# Adjusting the density of GeFe2O4 (spinel) by varying the biaxial strain in the (111) plane

A search was made for the biaxial strain in the (111) plane at which the density of GeFe2O4 (spinel) equals 5.68 g/cm³ to within 0.01 g/cm³, using PBEsol as implemented in Quantum ESPRESSO. Calculations are available only at -0.75, 0, +0.75 and +1.5 %, so the search is confined to these settings.

A first run at −0.75 % produces 5.71 g/cm³. Because stretching a crystal usually lowers its density, a result that is too high points to the side of the range where +0.75 % lies, and the run at that setting gave 5.65 g/cm³. From the last two runs, a linear estimate puts the target at roughly 0.00 %. The closest setting that can be used is 0 %, where the value is 5.68 g/cm³. This lies within the tolerance, and the search ended there.